# Biaxial strain in the (0001) plane required for a target mean nearest-neighbour distance in Li2NbBiO6 (R-3)

Which biaxial strain in the (0001) plane brings the mean nearest-neighbour distance of Li2NbBiO6 (R-3) to 2.007 Å, within 0.002 Å? PBE calculations in Quantum ESPRESSO are made at several settings to find out. Runs are available only at 0, +1.5, +3 and +4.5 %.

The search starts at 0 %, which gives 1.985 Å. So far the value was too low. The next setting, +1.5 %, lies on the side indicated by the fact that stretching a crystal usually moves its atoms apart. Its result was 2.006 Å. The target of 2.007 Å is met within the tolerance, and the search is complete.